Using SCAN in VASP, we determine at which biaxial strain in the (001) plane the strain normal to the plane of MgW (Cmmm) comes to 0.6 %, within 0.1 %. For this question, results exist at -1.5, -0.75, +0.75 and +1.5 % only.

A first calculation at +0.75 % yields -0.3 %. Because a crystal that is stretched in a plane usually gets thinner across it, a result that is too low tells us which side to search on. The next run uses -1.5 % and gives 0.6 %. This is within the tolerance, so the search ends here.